The question considered here is which biaxial strain in the (0001) plane gives BaSr2Cl6 (P-6) a band gap of 5.38 eV, to within 0.02 eV. It is answered with SCAN calculations carried out in GPAW. The structures used here are those obtained from a previous relaxation with r2SCAN. The set of settings at which calculations were possible is limited to -4.5, -3, -1.5 and 0 %.

Calculated at 0 %, the value is 5.11 eV. A value that is too low at an extreme setting leaves only one direction open. Accordingly, −3 % was examined next, and it gave 5.39 eV. This lies within the tolerance around the target of 5.38 eV, and the search ends after two runs. Interpolating between the calculated points, a value of exactly 5.38 eV would correspond to roughly −2.89 %.